Matching a required band gap within crystals that contain selenium

Among 13 crystals that contain selenium, a band gap of 2.4 eV, within 0.1 eV, is sought. Each candidate is calculated in turn with LDA in PySCF. All calculations used structures relaxed earlier with PBEsol. The following table gives the known mean atomic mass of each candidate.

| candidate | mean atomic mass (u) |
|---|---|
| ZnCu2GeSe4 (I-42m) | 72.62 |
| Cd2SeS (P3m1) | 83.96 |
| Mg2SeS (P3m1) | 39.91 |
| Ge3TeSeS (I4mm) | 76.09 |
| GeSeS (C2) | 61.22 |
| ZnCr4CuSe8 (F-43m) | 69.19 |
| Sn4Se3S (P4/mmm) | 92.98 |
| SrCa3Se4 (Pm-3m) | 65.47 |
| Sr4SeS3 (Pm-3m) | 65.70 |
| La8Se (P-62m) | 132.25 |
| Zn2Cu4SiGeSe8 (Amm2) | 69.84 |
| CdSeO3 (Pnma) | 47.88 |
| PdSe2 (Pa-3) | 88.12 |

For crystals that contain selenium, earlier results link a higher mean atomic mass to a smaller band gap in most cases. The choice follows this rule.

The search starts with Ge3TeSeS, which gives 0.3 eV. The result lies below the target, so Mg2SeS is tried next, as its mean atomic mass is lower (39.91 u). It gives 2.4 eV. That is close enough to the target, and this crystal is the one looked for.